Among 11 crystals of space group R3m, a crystal with a band gap of 4.0 eV, within 0.1 eV, was sought. Candidates were calculated one after another using G0W0@PBEsol in VASP 6.6.1. These calculations started from structures that had already been relaxed with PBE.

Values of mean atomic mass, available in advance for all candidates, are listed here.

```
candidate   mean atomic mass (u)
ScTaPd2Ge2                    97
ScTaPd2Sn2                   113
ScAlN2                        25
Hf2NiPtSn2                   141
ScBiO3                        60
ScTaPd2Si2                    82
KLaTeS                        84
AlGaAsP                       51
Na3SbSe3S                     57
Si3Sn                         51
ScTaPd2Pb2                   142
```

Earlier results for crystals of space group R3m showed that those with a higher mean atomic mass mostly had a smaller band gap. This guided the choice of candidates.

Starting with ScTaPd2Sn2, the result was 0.6 eV. The result was below the target, so the next candidate had a lower mean atomic mass. This was ScAlN2 (25 u), which gave 4.0 eV. This crystal was within the tolerance of the target, and the search ended after two runs.